The maximum zone-centre phonon frequency without LO shift of Ba2AgSb (Heusler) should come to 99.78 cm⁻¹, give or take 0.60 cm⁻¹. We vary the biaxial strain in the (001) plane and compute the maximum zone-centre phonon frequency without LO shift with PBEsol in VASP. We can only run the calculations at -1.5, 0, +1.5 and +3 %.

A first calculation at 0 % returns 95.38 cm⁻¹. Below target. With only one run the direction is unclear, so we test −1.5 %, which gives 99.97 cm⁻¹. This lies within the tolerance of the target. The search took two runs.